Out of 12 crystals that contain hydrogen, I looked for one with a band gap of 5.2 eV, within 0.2 eV. Each candidate was calculated in turn using PBE+D3 in CP2K. Before these calculations, the structures were relaxed using a different method, PBE+D3(BJ).

The mean atomic mass of each candidate is already known and is listed in the table below.

```
candidate  structure  mean atomic mass (u)
LiGeH3O3      Pna2_1                 16.32
ZnHgH3F         Amm2                 48.00
Rb5PH2        P4/mmm                 57.54
Ag2PH2Cl          Pm                 47.36
CaHgH3F         Amm2                 43.78
AuHO            Aem2                 71.33
NaBH4O4       P2_1/c                 10.18
LiH3CO3       Pna2_1                  8.75
Ag2PH2Cl        Amm2                 47.36
Li2PH2Cl        Amm2                 13.72
LiSiH3O3      Pna2_1                 10.76
CdHgH3F         Amm2                 55.84
```

In earlier results for crystals that contain hydrogen, the mean atomic mass and the band gap mostly move in opposite directions, with a higher mean atomic mass going with a smaller band gap, and this guided the choice. For the first candidate, LiGeH3O3, the band gap is 3.5 eV. Since the result is too low, I moved to LiH3CO3, whose mean atomic mass is lower at 8.75 u, and this gives 5.3 eV. This is close enough to 5.2 eV to meet the tolerance, so this crystal is the one that was wanted.